Which of 9 crystals that contain bismuth has a Debye temperature of 306.83 K, within 10.00 K, is determined by calculating the Debye temperature for one candidate at a time with MACE-MPA-0 in MACE.

Values of mean atomic mass, already known, are tabulated for the candidates below.

```
candidate    structure  mean atomic mass (u)
GaAuBi2         P4/mmm                 171.2
YSc2BiO6         P-6m2                  48.4
GaInBiP           P3m1                 106.1
MgBi2O6         Pmn2_1                  59.8
GaInBi2           P3m1                 150.6
NaSn2BiO6           R3                  56.5
PtBi2           I4/mmm                 204.3
Ba2NbBiO6        Fm-3m                  67.3
Hf3Ru3BiAs2         P3                 133.1
```

For crystals that contain bismuth, earlier results indicate that the Debye temperature is mostly lower where the mean atomic mass is higher. Candidates are chosen accordingly. The first candidate is NaSn2BiO6, with a calculated Debye temperature of 399.24 K. A higher mean atomic mass is sought because the last value is too high. The candidate GaInBiP (106.1 u) is taken and gives 146.70 K. By linear estimate, the target corresponds to a mean atomic mass of about 74.6 u. The next candidate is therefore Ba2NbBiO6, whose mean atomic mass is 67.3 u. It gives 334.70 K. For the target of 306.83 K, the mean atomic mass of the wanted crystal is placed between 67.3 u and 106.1 u by the results so far and the search rule. No remaining candidate was found in this range. Of the three runs made, the closest result was given by Ba2NbBiO6, at 334.70 K.